Among 9 crystals that contain lithium, we look for one whose electronic permittivity is 2.970, allowing 0.100. Each candidate's electronic permittivity is calculated in turn using LDA in VASP 6.6.1.

The following table gives the band gap of every candidate, as found in earlier calculations.

| candidate | band gap (eV) |
|---|---|
| Li3PSe4 (I-42m) | 1.7 |
| NaLi3O2 (Pn-3m) | 4.2 |
| Li2MoSnO6 (R-3) | 2.4 |
| LiInO2 (P6_3/mmc) | 1.9 |
| KLi2BN2 (I4/mmm) | 3.5 |
| Li2TiMoO6 (R-3) | 1.7 |
| Li2SiO3 (Cmc2_1) | 5.4 |
| BaLiTeF (P4/nmm) | 2.5 |
| SrLi2GeS4 (I-42m) | 1.9 |

Earlier results for crystals that contain lithium show that those with a larger band gap mostly have a lower electronic permittivity, and we use this to guide the choice of the next candidate.

We start with KLi2BN2 and obtain an electronic permittivity of 3.643. The value is too high. A larger band gap should help, so we take NaLi3O2, whose band gap is 4.2 eV, and obtain 2.917. The search is thus finished after two runs, since this crystal is the one we set out to find.